The question is which pressure brings the volume per atom of MgZr2Hf (Pmm2) to 22.437 Å³, within 0.100 Å³. Calculations with PET-MAD-S 1.6 in UPET answer it. The available settings are 0, 2, 4, 6 and 8 GPa. No others can be run.

First setting: 6 GPa. Result: 20.838 Å³. So far the result is too low. Since pressure lowers the volume per atom, the next setting is 4 GPa. It gave 21.319 Å³. The linear estimate from the last two runs is about -0.6 GPa. The closest setting on offer is 0 GPa. The result is 22.462 Å³. This is close enough to 22.437 Å³. The search is complete.